There are 15 crystals that contain sulfur to choose from. We look for one with a maximum zone-centre phonon frequency without LO shift of 364.5 cm⁻¹, within 10.0 cm⁻¹. The maximum zone-centre phonon frequency without LO shift is calculated with PBE in VASP, one candidate at a time. We start from known values. The table shows the volume per atom of each candidate, taken from earlier calculations.

| candidate | structure | volume per atom (Å³) |
|---|---|---|
| HgS | zinc blende | 27.0 |
| Pb4TeSeS2 | P2/m | 29.8 |
| Cd4TeSe2S | Pm | 30.4 |
| CdPb3S4 | R-3m | 25.4 |
| Li2Be2SiS | P4mm | 13.6 |
| Sr3Se2S | P-6m2 | 30.3 |
| Mg2ZnS3 | P-3m1 | 17.4 |
| AlGaCu2S4 | I-4 | 19.0 |
| Hf2P2S | P-3m1 | 19.2 |
| NaBiS2 | R-3m | 24.4 |
| MgZnSeS | P3m1 | 23.4 |
| Zn6Te2Se3S | P3m1 | 24.9 |
| Zn3CdSe2S2 | P3m1 | 23.3 |
| BaCaSO | R3m | 22.9 |
| MgCuSeS | P3m1 | 22.2 |

Earlier results for crystals that contain sulfur show a trend. Those with a larger volume per atom mostly have a lower maximum zone-centre phonon frequency without LO shift. We use this to choose the next candidate.

The first calculation is for CdPb3S4. It gives 234.4 cm⁻¹. The result is below the target. The next candidate should have a smaller volume per atom. We take AlGaCu2S4, whose volume per atom is 19.0 Å³. It gives 415.8 cm⁻¹. Draw a straight line through the last two points. It meets the target at a volume per atom of about 20.8 Å³. We take MgCuSeS, with 22.2 Å³, which gives 358.0 cm⁻¹. This is the crystal we were looking for. The search stops here.